We look for the biaxial strain in the (0001) plane at which MoSeS (P-6m2) has a volume per atom of 18.78 Å³, within 0.03 Å³. All runs use SevenNet-0+D3(BJ) in SevenNet 0.13.0. At present, runs can be done only at -0.75, 0, +0.75 and +1.5 %.

We start at +1.5 % and obtain 18.94 Å³. It is known that stretching a crystal usually gives it more volume. With the value too high, the next setting is 0 %, and it gives 18.59 Å³. A linear estimate from the last two runs puts the target near +0.81 %. We run at +0.75 %, the closest available setting, and get 18.76 Å³. That lies within tolerance of the target of 18.78 Å³. The search ends after three runs.